**Search over strain along [001] under uniaxial stress for a prescribed volume per atom of CoRu7 (P4/mmm)**

We sought the strain along [001] under uniaxial stress at which the volume per atom of CoRu7 (P4/mmm) reaches 13.110 Å³, within 0.006 Å³, using r2SCAN calculations in the unnamed plane-wave code. Runs are available at -0.8, 0, +0.8 and +1.6 % and at no other settings.

The initial setting of +0.8 % results in 13.193 Å³. The value obtained so far is too high. Since stretching a crystal usually gives it more volume, the next run was made at 0 %, which gives 13.152 Å³. The last two values, joined by a straight line, point to about -0.82 %. Since -0.8 % is the closest available setting, it was used next and gives 13.113 Å³. This meets the target within the tolerance, and the search is therefore complete.